Among 10 crystals of space group R3c, a crystal is sought with a formation energy of -2.5869 eV/atom, within a tolerance of 0.0500 eV/atom. The formation energy of each candidate is calculated in turn with PBE, using VASP 6.6.1. Each candidate is listed below with its mean atomic mass, which does not need to be calculated.

<table>
<tr><th>candidate</th><th>mean atomic mass (u)</th></tr>
<tr><td>PbGeO3</td><td>66</td></tr>
<tr><td>CoRuO3</td><td>42</td></tr>
<tr><td>TiVO3</td><td>29</td></tr>
<tr><td>ScGaO3</td><td>33</td></tr>
<tr><td>MgRuO3</td><td>35</td></tr>
<tr><td>ScAlO3</td><td>24</td></tr>
<tr><td>ZrMnO3</td><td>39</td></tr>
<tr><td>HfCdO3</td><td>68</td></tr>
<tr><td>GaBiO3</td><td>65</td></tr>
<tr><td>ScInO3</td><td>42</td></tr>
</table>

The choice is guided by a trend in earlier results for crystals of space group R3c: those with a higher mean atomic mass mostly show a higher formation energy. The search begins with ScGaO3, whose formation energy is calculated to be -2.6401 eV/atom. The result lies below the target. A candidate with a higher mean atomic mass is therefore selected, namely ZrMnO3, at 39 u, and its calculation yields -2.5870 eV/atom. Accordingly, this is the crystal that was looked for, and no further candidates need be examined.